## A crystal with a set electron affinity among films that contain aluminium

Among 10 films that contain aluminium, one with an electron affinity of 4.07 eV, within 0.08 eV, is sought. Each candidate gets a separate HSE06 calculation in VASP. Structures come from a prior relaxation with PBEsol.

Earlier calculations provide these band gaps for the candidates:

| candidate | crystal structure | film | band gap (eV) |
|---|---|---|---|
| AlGa4As4P(100) | I-4m2 | 6.0 Å | 0.80 |
| AlIn2Sb2As(11-20) | P3m1 | 8.9 Å | 1.42 |
| Al4GaSb2P3(11-20) | R3m | 8.1 Å | 1.46 |
| Al3InBi3As(010) | Cm | 11.1 Å | 0.77 |
| AlInSbP(11-20) | P3m1 | 8.5 Å | 2.01 |
| AlSb(110) | zinc blende | 13.1 Å | 1.24 |
| AlInP2(11-20) | P3m1 | 4.0 Å | 2.83 |
| AlInAsP(11-20) | P3m1 | 6.1 Å | 1.73 |
| Sc2Al5In3N10(11-20) | – | 8 Å, Sc at the surface | 2.71 |
| ScAlN2(11-20) | P3m1 | 8.3 Å | 3.13 |

For films that contain aluminium, earlier results show band gap and electron affinity mostly moving in opposite directions. A larger band gap therefore points to a smaller electron affinity. The search starts with Sc2Al5In3N10(11-20), which gives 2.24 eV. Below the target. Next is AlGa4As4P(100), whose band gap is smaller at 0.80 eV, giving 4.74 eV. A linear estimate gives a band gap of about 1.31 eV for the target. Among those left, AlSb(110) with 1.24 eV is closest, and its value is 4.04 eV. This is the crystal the search was looking for.